Mean nearest-neighbour distance of SnSb2Te2Se2 (single layer) as a function of strain along a shortest lattice vector under uniaxial stress

Goal: find the strain along a shortest lattice vector under uniaxial stress at which SnSb2Te2Se2 (single layer) has a mean nearest-neighbour distance of 2.9104 Å, within 0.0004 Å. We use PET-OMAD-S calculations in UPET. Values are available at 0, +0.8, +1.6 and +3.2 %. Other settings have no entries.

At 0 %, the first run gives 2.9127 Å. At the end setting of the first run, the value was too high. So the search can only move one way. +0.8 % comes next, with a result of 2.9105 Å. This is close enough to 2.9104 Å. The search is complete.